# Target mean nearest-neighbour distance among crystals that contain zinc

Among 8 crystals that contain zinc, one with a mean nearest-neighbour distance of 2.67 Å, within 0.03 Å, was sought. Each candidate was calculated in turn with r2SCANh in VASP.

Known values of the mean atomic mass for the candidates were as follows:

\begin{tabular}{lrr}
\hline
candidate & structure & mean atomic mass (u) \\
\hline
ZnS & P6\_3mc & 48.72 \\
HfZnO3 & R-3 & 58.37 \\
HfZnCu2S4 & I-4 & 62.40 \\
ZnTe & P6\_422 & 96.49 \\
HfZnN2 & R-3m & 67.97 \\
Cu2ZnSnS4 & I-4 & 54.93 \\
Mg3ZnTe4 & P-43m & 81.09 \\
TiZnO3 & R-3 & 32.25 \\
\hline
\end{tabular}

Earlier results for crystals that contain zinc showed that those with a higher mean atomic mass mostly had a larger mean nearest-neighbour distance. This guided the choice of candidates. The first candidate was ZnS, with a mean nearest-neighbour distance of 2.33 Å. This was too low, so a crystal with a higher mean atomic mass came next: HfZnN2, whose mean atomic mass was 67.97 u. It gave 2.21 Å. Against the rule of thumb, HfZnN2 took the result further from the target. The mean atomic mass was clearly not the only factor, and the search continued. Since the value fell short of the target, ZnTe, with its higher mean atomic mass of 96.49 u, was taken next, giving 2.69 Å. The crystal sought had been found, after three runs.